### Reaching a wanted band gap in Ga2SeS (P-6m2) by adjusting the strain along [11-20] under uniaxial stress

The question for Ga2SeS (P-6m2) is this: at which strain along [11-20] under uniaxial stress does its band gap come to 1.128 eV, within 0.010 eV? Calculations with PBE+D3(BJ) in VASP will tell us. Here the choice is limited: a run can be performed at -2.4, -1.6, -0.8 and 0 %, and at no other setting.

Starting at 0 %, we obtain 0.986 eV. The first run was made at one end of the range of settings, and its value came out too low. Only settings on one side of it are left to try, so we turn next to -0.8 %, which gives 1.058 eV. A linear estimate from the last two runs places the target near -1.58 %. The nearest setting we can use is -1.6 %, and there the calculation gives 1.128 eV. The result therefore lies close enough to the target of 1.128 eV, and we stop after three runs.

To summarise the procedure, the table lists every run described so far, in the sequence in which it was performed.

```
strain (%),band gap (eV)
0,0.986
-0.8,1.058
-1.6,1.128
```